The goal is the biaxial strain in the (0001) plane at which BN (P6_3/mmc) has a band gap of 4.552 eV, to within 0.020 eV. Each run uses HSE06@PBE in GPAW. The structures were relaxed beforehand with rev-vdW-DF2. The choice of setting is limited to -1.5, 0, +1.5 and +3 %.

The first setting tried is 0 %. It yields 4.808 eV. This is too high. With a single run the direction is unknown, so we test +1.5 % and get 4.680 eV. Assuming a straight line through the last two runs, the target falls at about +3.0 %. The nearest setting, +3 %, gives 4.557 eV. That is within the tolerance, so no further run is needed. Total: three runs.